### Control of density in Si3Sn (P-4m2) by biaxial strain in the (001) plane

For Si3Sn (P-4m2), the biaxial strain in the (001) plane is sought at which the density equals 3.418 g/cm³ to within 0.009 g/cm³. Each run uses GFN1-xTB in tblite 0.8.0. Calculations are available only at -3, -1.5, 0, +1.5 and +3 %.

The first run, at 0 %, gives 3.497 g/cm³.

So far the value is too high. The next setting, +1.5 %, is chosen on the side indicated by the fact that stretching a crystal usually lowers its density, and it gives 3.452 g/cm³.

A linear estimate from the last two runs places the target near +2.6 %. The closest setting that can be run is +3 %, and it gives 3.412 g/cm³.

With this result inside the tolerance, the search is complete after three runs.